Crystals of space group I4/mmm screened by Young's modulus

Among 13 crystals of space group I4/mmm, one is sought whose Young's modulus lies within 10.0 GPa of 239.0 GPa. Each candidate is calculated in turn with MACE-MPA-0 in MACE. For each candidate, the mean nearest-neighbour distance is already available from previous calculations, as follows.

```
candidate      mean nearest-neighbour distance (Å)
AlPd8                                       2.7390
Fe12PdPt3                                   2.6337
Ti2VC3                                      2.1072
Fe4Pt                                       2.5159
Ta3Cu4                                      2.6296
Li2Ta2CdO7                                  2.0477
SnPb4Se2S3                                  2.9722
MnAl2Ni3                                    2.5013
Rh8Mo                                       2.6878
TaNbAl2Pb4O12                               2.1152
Na2Sn5Bi                                    3.3564
SrMnSi2                                     2.6234
Al2CoNi2                                    2.4485
```

Earlier results for crystals of space group I4/mmm show that those with a larger mean nearest-neighbour distance mostly have a lower Young's modulus. This guides the choice of candidates.

First to be calculated is Ti2VC3, with 488.3 GPa.

Since the value lies above the target, AlPd8 is chosen for its larger mean nearest-neighbour distance of 2.7390 Å. Its result is 124.6 GPa.

The last two results, taken on a straight line, point to a mean nearest-neighbour distance of about 2.5403 Å. The next candidate is therefore Fe4Pt (2.5159 Å), giving 184.2 GPa.

Estimate (straight line through the last two results): mean nearest-neighbour distance about 2.3108 Å. Nearest remaining: Al2CoNi2 (2.4485 Å). Result: 197.3 GPa.

The result falls short of the target. The next candidate therefore has a smaller mean nearest-neighbour distance: TaNbAl2Pb4O12 (2.1152 Å), which gives 236.8 GPa.

The crystal sought has thus been found, and the search is complete.